### Reaching a set surface energy in ZnCdO2 (P3m1) by varying the thickness of a film with (11-20) faces

Goal: find the thickness of a film with (11-20) faces at which ZnCdO2 (P3m1) has a surface energy of 0.74 J/m² (±0.01 J/m²). All runs used PBEsol in CP2K. Runs are only available at 5.1, 6.8, 8.4 and 10.1 Å.

First run at 6.8 Å, result 0.77 J/m². Too high. With one point the direction is unclear, so a second run at 5.1 Å gives 0.83 J/m². Wrong way. Going to the other side, 8.4 Å gives 0.76 J/m². Right direction, but not far enough, so next is 10.1 Å: 0.74 J/m². This is within the tolerance, and the search is done.

The runs described above, in order:

| thickness (Å) | surface energy (J/m²) |
|---|---|
| 6.8 | 0.77 |
| 5.1 | 0.83 |
| 8.4 | 0.76 |
| 10.1 | 0.74 |